The question here is at which pressure the lattice parameter c of Ge2C3 (R3m) reaches 46.62 Å, within 0.08 Å. It is answered with rVV10 calculations in Quantum ESPRESSO 7.5. Calculations for this entry are available only at 0, 2, 4, 6 and 8 GPa.

Starting at 0 GPa, the calculation gives 47.33 Å. So far the result is too high. It is known that pressure usually shortens the lattice parameters, so 2 GPa is the natural next step, and it gives 46.67 Å. This meets the target of 46.62 Å within the tolerance, and the search is complete.